### Screening crystals that contain antimony by minimum direct gap

Looking among 9 crystals that contain antimony for a minimum direct gap of 1.3 eV within 0.1 eV. Minimum direct gap is calculated for one candidate at a time, with HSE06 in VASP. Relaxation of the structures was done earlier, with r2SCAN. Known mean atomic mass of the candidates:

```
candidate           mean atomic mass (u)
Al2GaInSb4 (R3m)                   90.69
Al3Sb2As (I-4m2)                   66.56
ScSbO4 (Cmmm)                      38.45
Na3SbO4 (P-43n)                    31.84
In3Sb2As (Imm2)                   110.48
AlIn2Sb2As (I-4m2)                 95.84
AlIn2SbAs2 (I-4m2)                 88.04
AlIn4Sb5 (I-4m2)                  109.51
In3SbP2 (Imm2)                     88.03
```

The choice is guided by earlier results for crystals that contain antimony: where the mean atomic mass is higher, the minimum direct gap is mostly smaller.

First candidate: ScSbO4, minimum direct gap 3.4 eV.

The result is too high, so In3SbP2 follows, its mean atomic mass higher at 88.03 u. Result 0.7 eV.

The value lies below the target, and a candidate with a lower mean atomic mass is taken: Al3Sb2As (66.56 u), which gives 1.7 eV.

The search ended without a match after three runs. From the results so far and the search rule, the wanted crystal should have a mean atomic mass between 66.56 u and 88.03 u, but no untried candidate falls in that range. The closest result was that of Al3Sb2As, at 1.7 eV.